## Tuning the mean nearest-neighbour distance of Ga3InSb4 (P-43m) through the biaxial strain in the (111) plane

We seek the biaxial strain in the (111) plane at which Ga3InSb4 (P-43m) attains a mean nearest-neighbour distance of 2.6868 Å, within 0.0020 Å, using PBE calculations in VASP. Calculations are, however, available only at -2.25, -1.5, -0.75 and 0 %, so the answer must be drawn from these settings alone.

Starting at 0 %, one obtains 2.7251 Å. It is known that stretching a crystal usually moves its atoms apart. As the result obtained so far is too high, the search moves accordingly to -0.75 %, where the value is 2.7123 Å. Drawing a straight line through the two most recent results, one expects the target at roughly -2.24 %. At -2.25 %, the nearest available setting, the value is 2.6865 Å. This agrees with the target of 2.6868 Å to within the tolerance, and the search ends after three runs.